### Finding the biaxial strain in the (0001) plane that gives Zr2Hf2WC5 (R-3m) the mean nearest-neighbour distance we want

Which biaxial strain in the (0001) plane gives Zr2Hf2WC5 (R-3m) a mean nearest-neighbour distance of 2.2587 Å, to within 0.0010 Å? We find out by calculating with PBEsol in VASP. The runs are limited to -1, -0.5, 0, +0.5 and +1 %, and nothing in between.

Our first try is at +1 %, and it comes out at 2.2802 Å. Right now we are too high. Here the physics helps: stretching a crystal usually moves its atoms apart. That points us to 0 %, which gives 2.2691 Å.

Fitting a straight line to the last two results, we land at roughly -0.94 %. The closest setting is -1 %, and there we get 2.2581 Å. This one lands close enough to 2.2587 Å, inside the tolerance, and the search ends.